# Finding the thickness of a film with (001) faces that gives LaBi (rock salt) a chosen mean nearest-neighbour distance

This section searches for the thickness of a film with (001) faces that gives LaBi (rock salt) a mean nearest-neighbour distance of 3.2412 Å, within 0.0007 Å, using PBEsol in Quantum ESPRESSO 7.5. Calculations are available only at the following settings: 9.8, 13.1, 16.4 and 19.7 Å.

The search begins with a run at 9.8 Å, which gives 3.2308 Å.

With the first result too low and the first setting already at the edge of the range, there is only one direction left to search. Running 16.4 Å next gives 3.2409 Å. Since this is close enough to 3.2412 Å, within the tolerance, no further runs are needed. The search took two runs in total.